Which of 11 crystals that contain potassium has a minimum direct gap of 4.3 eV, within 0.3 eV? The minimum direct gap is calculated for one candidate at a time, with G0W0@PBEsol in VASP 6.6.1. The geometries were taken from an earlier relaxation with r2SCAN.

For all candidates, the mean atomic mass is known beforehand. The values are listed below.

| candidate | mean atomic mass (u) |
|---|---|
| K2SnCl6 (Fm-3m) | 45.5 |
| K2TaNbO6 (Amm2) | 44.8 |
| KSnAs (P6_3mc) | 77.6 |
| K2TaNbO6 (Fm-3m) | 44.8 |
| KNO3 (R3m) | 20.2 |
| KBr (rock salt) | 59.5 |
| KNbO3 (Amm2) | 36.0 |
| K2TaNbO6 (P4/mmm) | 44.8 |
| K2PtBr6 (Fm-3m) | 83.6 |
| K2SeBr6 (Fm-3m) | 70.7 |
| K3Bi (Fm-3m) | 81.6 |

The choice was guided by earlier results for crystals that contain potassium, in which the minimum direct gap is mostly smaller where the mean atomic mass is higher.

The calculation for the first candidate, KSnAs, yields 0.5 eV. The last value lies below the target. Moving to a lower mean atomic mass, K2TaNbO6 (Amm2) (44.8 u) is calculated, and 3.2 eV is obtained. A straight line through the last two results puts the target at a mean atomic mass of about 31.4 u. Of the remaining candidates, KNbO3 comes closest with 36.0 u, and it gives 4.4 eV. The target of 4.3 eV is matched within the tolerance by this crystal, and the search was closed after three runs.